# Locating a target uniaxial stress for BeSe (zinc blende) by scanning the strain along [110] under uniaxial stress

For BeSe (zinc blende), the strain along [110] under uniaxial stress giving a uniaxial stress of 3.07 GPa within 0.30 GPa is sought through SCAN calculations in VASP. We considered exclusively the values -2.4, -1.2, +1.2 and +2.4 %.

A first calculation at -2.4 % returns -3.70 GPa.
The value so far is too low. Since more stretching needs more tensile stress, the next run uses +1.2 % and gives 1.66 GPa.
Following a straight line through the latest pair of runs points to roughly +2.1 %. The calculation at +2.4 % returns 3.20 GPa.
The result agrees with the target of 3.07 GPa within the tolerance, and the search is complete.